The question was which of 12 crystals that contain lanthanum had a formation energy of -0.941 eV/atom, within 0.100 eV/atom. The formation energy was calculated with r2SCAN in VASP, one candidate at a time.

For each candidate, the mean nearest-neighbour distance was available from previous calculations, as the table shows.

| candidate | mean nearest-neighbour distance (Å) |
|---|---|
| LaTaO4 (P2_1/c) | 2.033 |
| LaYCu2Te2O2 (P4mm) | 2.475 |
| La2TeSO2 (C2/m) | 2.399 |
| Li2LaYCu4P4 (P-3m1) | 2.483 |
| K3LaI6 (Fm-3m) | 3.442 |
| LaMgInO4 (I4mm) | 2.012 |
| La6Ag2SiGeS14 (P3) | 2.450 |
| LaSb2As3 (P-6m2) | 2.946 |
| LaY3Zr4O14 (R-3m) | 2.140 |
| La9Pd2Pt4 (P1) | 3.002 |
| LaYCl6 (P-6) | 2.869 |
| La3Al4BiO12 (Im-3m) | 2.045 |

For crystals that contain lanthanum, earlier work had found that the formation energy tended to be higher when the mean nearest-neighbour distance was larger. This served as a guide in choosing candidates.

The first crystal calculated was LaTaO4. Its formation energy came out at -3.459 eV/atom. This was too low, so a crystal with a larger mean nearest-neighbour distance was taken next: La9Pd2Pt4, whose mean nearest-neighbour distance was 3.002 Å. It gave -0.948 eV/atom. The crystal examined last was accordingly the one being looked for.